**Finding a target density within crystals that contain oxygen**

Using PBEsol in VASP 6.6.1, I calculate the density of 13 crystals that contain oxygen one at a time until one gives 9.315 g/cm³ within 0.200 g/cm³. I already have the mean atomic mass for every candidate, as listed here.

\begin{tabular}{lrr}
\hline
candidate & structure & mean atomic mass (u) \\
\hline
SrLaCuO4 & Cmcm & 50.58 \\
Zr3HfO8 & Cm & 48.35 \\
SrCaC2O6 & R-3 & 24.77 \\
ZnAl2O4 & Cmcm & 26.19 \\
WO3 & Im-3 & 57.96 \\
Li2SiO3 & Cmc2\_1 & 14.99 \\
TaNbO3 & Cm & 64.37 \\
Zr5C2O3 & R-3m & 52.81 \\
MgSe2O5 & C2/c & 32.78 \\
Ca3Mn2O7 & Cmcm & 28.51 \\
SrTiIn2O6 & R32 & 46.11 \\
Sc3GaO6 & R-3 & 30.06 \\
ZnCd5O6 & P-3m1 & 60.29 \\
\hline
\end{tabular}

In earlier results for crystals that contain oxygen, the density mostly rises with the mean atomic mass, so a higher mean atomic mass points to a higher density. I picked candidates on that basis.

Sc3GaO6 comes first, and its density is 4.300 g/cm³. To bring the value up, I pick TaNbO3, with a higher mean atomic mass (64.37 u), and get 9.450 g/cm³. It matches the target of 9.315 g/cm³, so the search ends with this crystal.